## Which value of the pressure brings HfC (rock salt) to the wanted lattice parameter a

The question was what pressure brings the lattice parameter a of HfC (rock salt) to 4.58 Å, give or take 0.01 Å. I searched for the answer with PBEsol in VASP 6.6.1. I can't choose the setting freely. The runs can be done at 0, 5, 10, 15 and 20 GPa and at no other values.

I started at 20 GPa and got 4.50 Å.

The last result was too low, and since pressure usually shortens the lattice parameters, 15 GPa was the sensible next setting. That run gave 4.52 Å.

The last two runs, joined by a straight line, point to about 0.0 GPa. I went with 0 GPa, the closest I could do, which gave 4.61 Å.

From a linear estimate based on the last two results, the target should lie near 5.0 GPa. I ran the closest available setting, 5 GPa, and got 4.58 Å.

This is close enough to 4.58 Å, and the search ended with that run.